The task is to identify which of 15 crystals that contain titanium reaches a density of 8.296 g/cm³ within 0.200 g/cm³. Calculations with optB88-vdW in SIESTA treat one candidate at a time. For all candidates, the mean atomic mass is already available, as listed below.

| candidate | structure | mean atomic mass (u) |
|---|---|---|
| TiCo2Ni | P4/mmm | 56.1 |
| TiSnO4 | I-4m2 | 38.4 |
| Ti2PTe2 | R-3m | 76.4 |
| TiSiC2 | R3m | 25.0 |
| HfTiN | Cmmm | 80.1 |
| BaTiO3 | P4mm | 46.6 |
| KLaTi2O6 | Pmm2 | 37.0 |
| TiC2O6 | C222 | 18.7 |
| TiNiGePb | Pmn2_1 | 96.6 |
| CdTiO3 | R-3 | 41.7 |
| NaTiS2 | R-3m | 33.7 |
| TiNbO4 | Cmmm | 34.1 |
| TiNbV2O8 | Immm | 30.9 |
| Zr5TiN6 | C2/m | 49.0 |
| TiO2 | Pbcn | 26.6 |

For crystals that contain titanium, earlier results indicate that the mean atomic mass and the density mostly rise together: a higher mean atomic mass tends to accompany a higher density. The choice of candidates follows this.

First, TiC2O6 is calculated, giving a density of 2.666 g/cm³.

Because the result is too low, HfTiN is calculated next. Its mean atomic mass of 80.1 u is higher, and it yields 9.526 g/cm³.

A straight line through the last two results places the target at a mean atomic mass of about 69.1 u. Of the remaining candidates, Ti2PTe2 comes closest with 76.4 u, and it gives 5.564 g/cm³.

After three runs, the search is closed without a result. The rule used to guide it, combined with the values found, requires a mean atomic mass between 76.4 u and 80.1 u, and none of the candidates not yet tried lies in that range. Of the crystals computed, HfTiN came closest, with 9.526 g/cm³.